### Screening surface energies of films with (10-10) faces

Using PBEsol in GPAW, candidates from 8 films with (10-10) faces are calculated one after the other until one has a surface energy within 0.040 J/m² of 0.566 J/m². The table below collects the mean nearest-neighbour distance of each candidate, known from previous calculations.

```json
[
  {"candidate": "ZnO(10-10)", "crystal structure": "wurtzite", "film": "5.6 Å", "mean nearest-neighbour distance (Å)": 1.8735},
  {"candidate": "Ag2F(10-10)", "crystal structure": "CdI2 type", "film": "12.7 Å", "mean nearest-neighbour distance (Å)": 2.3742},
  {"candidate": "ZrSiC2(10-10)", "crystal structure": "P6_3mc", "film": "11.4 Å", "mean nearest-neighbour distance (Å)": 1.9351},
  {"candidate": "BaNaBi(10-10)", "crystal structure": "P-62m", "film": "7.4 Å", "mean nearest-neighbour distance (Å)": 3.2874},
  {"candidate": "MoN(10-10)", "crystal structure": "NiAs type", "film": "10.0 Å", "mean nearest-neighbour distance (Å)": 2.1116},
  {"candidate": "ScNbC2(10-10)", "crystal structure": "R-3m", "film": "3.7 Å", "mean nearest-neighbour distance (Å)": 2.1095},
  {"candidate": "CsRbCl2(10-10)", "crystal structure": "P-3m1", "film": "16.0 Å", "mean nearest-neighbour distance (Å)": 3.2507},
  {"candidate": "BaTl2(10-10)", "crystal structure": "P6_3/mmc", "film": "13.6 Å", "mean nearest-neighbour distance (Å)": 3.2680}
]
```

For films with (10-10) faces, past results show a larger mean nearest-neighbour distance usually together with a lower surface energy. Candidates are picked accordingly.

1. The search starts with MoN(10-10), whose surface energy comes out at 1.663 J/m².
2. The result lies above the target, so the search moves to a larger mean nearest-neighbour distance. BaTl2(10-10), at 3.2680 Å, gives 0.845 J/m².
3. Too high. Next is BaNaBi(10-10), which has a larger mean nearest-neighbour distance (3.2874 Å), giving 0.564 J/m².

Close enough to 0.566 J/m². This crystal is the one, found after three runs.